Which pressure gives ZnSe (wurtzite) a volume per atom of 23.435 Å³, to within 0.040 Å³? PBE runs in GPAW 26.7.0 settle this. The accessible settings are limited to 0, 0.5, 1 and 2 GPa.

The search starts at 0 GPa, which gives 23.562 Å³. So far the value is too high, and pressure lowers the volume per atom. Hence the next run uses 0.5 GPa. Result: 23.362 Å³. Result: no setting qualifies. The neighbours 0 GPa and 0.5 GPa bracket 23.435 Å³ without reaching the tolerance. 0.5 GPa is nearer, with 23.362 Å³. On a straight line between them, 23.435 Å³ is reached at about 0.32 GPa.